The task: among 10 crystals that contain oxygen, find one with a volume per atom of 29.673 Å³, give or take 0.400 Å³. Each candidate is calculated separately with PBEsol, using ABINIT.

The candidates and their known mean atomic mass are as follows.

| candidate | mean atomic mass (u) |
|---|---|
| TiO2 (rutile) | 27 |
| RbK2AuO (P4/mmm) | 75 |
| Zr3SiO8 (R-3m) | 36 |
| BeO (P4_2/mnm) | 13 |
| YPO4 (I4_1/amd) | 31 |
| ScNbSiGeO8 (I-4m2) | 31 |
| Ga2O3 (R3m) | 37 |
| Ti3SiO8 (P2/m) | 25 |
| K3Mo2BrO7 (P6_3/mmc) | 39 |
| LuAlO3 (R-3c) | 50 |

Among crystals that contain oxygen, a higher mean atomic mass has mostly gone with a larger volume per atom in earlier results, which tells us where to look.

1. Our first calculation is for BeO, and it gives a volume per atom of 7.119 Å³.
2. Being below the target, the result points to a higher mean atomic mass. For RbK2AuO (mean atomic mass 75 u), the calculation gave 29.606 Å³.

So this crystal is the one we were looking for.